### Matching a wanted minimum direct gap within crystals that contain zinc

Among 15 crystals that contain zinc, one with a minimum direct gap of 0.81 eV (tolerance 0.10 eV) is sought. Each candidate is calculated separately, LAK in VASP. The calculations used structures previously relaxed with PBE.

The table lists the mean atomic mass, known beforehand, for each candidate.

```
candidate            mean atomic mass (u)
Zn3Cd5S8 (Cm)                        63.4
MgZnIn4O8 (F-43m)                    48.4
Mg7ZnO8 (P2/m)                       22.7
MgZnO2 (R3m)                         30.4
MgZn3HgSe5 (R3m)                     81.6
ZnPb3Se2S2 (I4/mmm)                 113.6
Zn2CdO3 (I-4m2)                      48.5
Mg2Zn3S5 (R3m)                       40.5
ZnGeP2 (I-42d)                       50.0
Mg3Zn2O5 (R-3m)                      28.4
V2Zn2O7 (C2/m)                       31.3
ZnCdO2 (Pmc2_1)                      52.4
Zn2HgSn3P6 (P-4m2)                   72.8
Lu2ZnS4 (spinel)                     77.7
Mg3ZnO4 (Cmmm)                       25.3
```

Among crystals that contain zinc, a higher mean atomic mass has mostly gone with a smaller minimum direct gap in earlier results. The search uses this to pick candidates.

First candidate: MgZnIn4O8, minimum direct gap 2.30 eV. Above target. Next is Lu2ZnS4, with a higher mean atomic mass of 77.7 u: 1.59 eV. A linear estimate puts the target at a mean atomic mass of about 109.9 u. ZnPb3Se2S2 comes nearest with 113.6 u and yields 0.77 eV. This crystal matches the target within the tolerance, which ends the search after three runs.